# Screening crystals that contain carbon for a target shear modulus

We look among 8 crystals that contain carbon for one with a shear modulus of 207 GPa, within 4 GPa. Each candidate is calculated separately with PBEsol in the unnamed code. The formation energy of every candidate is already known from previous calculations. The values are collected here:

```
candidate        formation energy (eV/atom)
HfV3C4 (Pm-3m)                        -0.50
Mo4C3 (Cmmm)                          -0.09
ZrTaC2 (P4/mmm)                       -0.82
Ge3C5 (P-43m)                          0.67
Ge2SnC3 (Cc)                           0.53
Si3GeSnC (P1)                          0.22
ZrV2C (Cmcm)                          -0.37
Ta8BC3 (P422)                         -0.29
```

Among crystals that contain carbon, a higher formation energy has so far mostly gone with a lower shear modulus. This guides the choice of the next candidate.

We start with Si3GeSnC and obtain 63 GPa. With the value too low, the next choice is ZrTaC2, which has a lower formation energy of -0.82 eV/atom and gives 209 GPa. This crystal matches the target of 207 GPa, and the search ends after two runs.